The task is to find which of 12 crystals of four elements has a volume per atom of 21.02 Å³, to within 0.70 Å³. Calculations with PET-OMAD-S in UPET give the volume per atom of one candidate at a time.

The known mean atomic mass of the candidates is collected in the following table.

```
candidate          mean atomic mass (u)
Al3InAs3P (Pmm2)                  56.44
MgZnGe2Te6 (Pm)                  100.05
ZnHgSiS4 (I-4)                    60.33
VBi2PO8 (I-4)                     52.32
LiSiBO4 (I-4)                     15.69
ScAlGaN3 (C2/c)                   30.61
SrScSi2Sn2 (Amm2)                 71.03
MgZnSi2N4 (Pc)                    25.24
RbKTiCl6 (F-43m)                  42.79
Sc2InBN4 (P3m1)                   33.95
AlGa3SbP3 (Pmm2)                  56.35
Zn3TlAs2P (P-6m2)                 83.05
```

The search draws on a trend among crystals of four elements: in earlier results, those with a higher mean atomic mass mostly show a larger volume per atom.

For the first candidate, MgZnGe2Te6, the calculation gives 28.13 Å³. To bring the result down, the next candidate is SrScSi2Sn2, whose mean atomic mass of 71.03 u is lower. It gives 22.66 Å³. The last two results, joined by a straight line, reach the target at a mean atomic mass of about 62.33 u. Next comes ZnHgSiS4, the closest left at 60.33 u, which gives 21.07 Å³. The search ends with ZnHgSiS4, whose value of 21.07 Å³ meets the target after three runs.